## The mean nearest-neighbour distance of NbW2Si3Ge3 (I4mm) as a function of the biaxial strain in the (100) plane

The question is at which biaxial strain in the (100) plane the mean nearest-neighbour distance of NbW2Si3Ge3 (I4mm) reaches 2.657 Å, within 0.002 Å. Calculations with PBEsol in VASP provide the answer. Calculations are available only at -2, -1, 0, +1 and +2 %, so the search is confined to these settings.

A first run at 0 % produces 2.651 Å.

It is known that stretching a crystal usually moves its atoms apart. As the result so far was too low, the search continued with +1 %, yielding 2.661 Å.

The search ended without a suitable setting. The target of 2.657 Å lies between the results for the neighbouring settings 0 % and +1 %, but neither comes within the tolerance. The closer of the two is +1 %, with 2.661 Å, and a straight line between the two results reaches the target at about +0.6 %.